## Screening crystals of space group I422 for a wanted value of the elastic constant C44

This experiment searches 11 crystals of space group I422 for an elastic constant C44 of 12.3 GPa, allowing 1.0 GPa either way. Each candidate is calculated separately with MACE-MPA-0, using MACE 0.3.16. The table below summarises the mean nearest-neighbour distance for each candidate, taken from earlier calculations.

```
candidate  mean nearest-neighbour distance (Å)
In4CuPd                                   2.82
In4CuAg                                   2.88
BaSrO4                                    1.93
LiIn4Cu                                   2.85
SrCaO4                                    1.86
Al4CuRu                                   2.55
Al4CoPt                                   2.55
In4NiAg                                   2.84
Sr4LiMg                                   3.61
Na4MgAu                                   3.10
Al4NiPt                                   2.57
```

In earlier results for crystals of space group I422, those with a larger mean nearest-neighbour distance mostly had a lower elastic constant C44. This trend is used to decide which candidate to try next.

SrCaO4 is calculated first, and its elastic constant C44 is 16.2 GPa.

The result lies above the target, which points to a larger mean nearest-neighbour distance. The next candidate is BaSrO4, with 1.93 Å, and it gives 12.0 GPa.

The result matches the target of 12.3 GPa within the tolerance, and this crystal is the one sought. The search ends after two runs.